## Matching a required band gap within crystals that contain aluminium

The question is which of 10 crystals that contain aluminium has a band gap of 0.91 eV, within 0.10 eV. I calculate the band gap with LAK in VASP 6.6.1, one candidate at a time. I did not relax the structures in this step. They had been relaxed with PBE beforehand. I start from the mean atomic mass, which is available for all candidates:

\begin{tabular}{lrr}
\hline
candidate & structure & mean atomic mass (u) \\
\hline
Y2ScAlO6 & Fm-3m & 34.6 \\
TiAlCoPt & Pmmm & 82.2 \\
AlGaIn2Sb4 & Fmm2 & 101.7 \\
Al2Ga3N5 & I-4m2 & 33.3 \\
AlGa2In3N6 & P3m1 & 49.6 \\
Al2SbP & R3m & 51.7 \\
AlGaInP3 & P3m1 & 50.7 \\
LuAlBi2O6 & P4/mmm & 71.6 \\
LaAlRu & Imma & 89.0 \\
AlCu & CsCl type & 45.3 \\
\hline
\end{tabular}

Earlier results for crystals that contain aluminium show that those with a higher mean atomic mass mostly have a smaller band gap. This relation guides the choice among the candidates. The first candidate is LuAlBi2O6, with a band gap of 0.61 eV. Since the result is below the target, I picked a crystal with a lower mean atomic mass: Al2SbP, at 51.7 u. It gives 1.00 eV. That matches the target of 0.91 eV, and the search ends after two runs.